# Screening point defects in crystals that contain carbon for a target defect formation energy

Using PBEsol in VASP, candidates from 16 point defects in crystals that contain carbon are calculated one after another until one has a defect formation energy of 4.68 eV, within 0.30 eV. The table lists the outward shift of the neighbours of every candidate, taken from earlier calculations.

```
candidate  crystal structure                                                              defect  mean outward shift of neighbours (Å)
AlInTeC                  R3m                                         C vacancy, cell of 27 atoms                                -0.731
SiC                    I-4m2  C vacancy, +1% biaxial strain in the (001) plane, cell of 31 atoms                                -0.017
TiSi2C3                 P3m1                          Si vacancy (site 1 of 4), cell of 47 atoms                                 0.251
Hf2CN                   R-3m                                        Hf vacancy, cell of 27 atoms                                 0.112
CaMgC2O6                 R-3                                        Mg vacancy, cell of 39 atoms                                 0.165
Ta3NbC4                 Pmmm                           C vacancy (site 1 of 3), cell of 31 atoms                                 0.062
TiTaNb2C2               P3m1                                        Ti vacancy, cell of 23 atoms                                 0.080
Zr2TaC              P6_3/mmc                                        Zr vacancy, cell of 31 atoms                                 0.111
Ti4CN3                  Cmmm                  Ti vacancy (next to 1 C and 5 N), cell of 31 atoms                                 0.067
ZrHf3C2N2                 Pm                 N vacancy (next to 5 Hf and 1 Zr), cell of 31 atoms                                 0.062
Hf2TiCN2                P3m1                          N vacancy (next to 6 Hf), cell of 23 atoms                                 0.030
ZrTiInC                P-6m2                In vacancy (next to 6 In and 6 Zr), cell of 31 atoms                                -0.005
HfTa2C3                 P2/m                           C vacancy (site 3 of 4), cell of 23 atoms                                 0.047
HfNbC2                  R-3m                                        Nb vacancy, cell of 27 atoms                                 0.086
HfSiC2                  P3m1                          Hf vacancy (site 1 of 3), cell of 35 atoms                                -0.017
Si3Ge2C                I-4m2                                  C-on-Ge antisite, cell of 30 atoms                                -0.355
```

Guide for point defects in crystals that contain carbon, from earlier results: a larger outward shift of the neighbours mostly comes with a higher defect formation energy.

Calculated first, the Hf vacancy in Hf2CN has a defect formation energy of 5.61 eV.

The result exceeds the target, so the search moves to a smaller outward shift of the neighbours: the N vacancy in Hf2TiCN2 (0.030 Å) yields 3.67 eV.

A straight line through the last two results puts the target at an outward shift of the neighbours of about 0.073 Å. Of those left, the Ti vacancy in Ti4CN3 comes nearest (0.067 Å) and gives 4.60 eV.

This is the crystal that was sought, and the search ends.